Finding the share of Ni replaced by Co that gives MnNi6Pt (Fm-3m) its target net spin moment per atom

This memo tracks a search: for MnNi6Pt (Fm-3m), what share of Ni replaced by Co brings the net spin moment per atom to 1.38 μB within 0.03 μB? Each run uses PBEsol in VASP. The settings available for runs are 0, 33.3, 66.7, 83.3 and 100 %, and only those.

We start at 83.3 % and get 1.45 μB. Too high so far. One run is not enough to know which way to go, so a second one at 33.3 % follows, giving 1.15 μB. The straight line through the two most recent runs hits the target around 72 %. At 66.7 %, the nearest available setting, we get 1.37 μB. Good enough: it is inside the tolerance band around 1.38 μB, so no further runs are needed.

The runs described above are gathered in the following table, listed in the order they were run.

| share replaced (%) | net moment per atom (μB) |
|---|---|
| 83.3 | 1.45 |
| 33.3 | 1.15 |
| 66.7 | 1.37 |